At what biaxial strain in the (0001) plane does the density of SiGe3 (P3m1) come to 4.695 g/cm³, within 0.020 g/cm³? To find out, calculations were run with LDA in CP2K 2026.2. Calculations are available only at the settings -1.5, 0, +1.5 and +3 %.

The search begins at 0 %, where the result is 4.821 g/cm³. The value so far is too high. Since stretching a crystal usually lowers its density, the next run used +3 %, which gave 4.588 g/cm³. From the last two runs, a linear estimate puts the target at roughly +1.6 %. At +1.5 %, the nearest setting available, the result is 4.701 g/cm³. This meets the target of 4.695 g/cm³ within the tolerance, and the search concludes after three runs.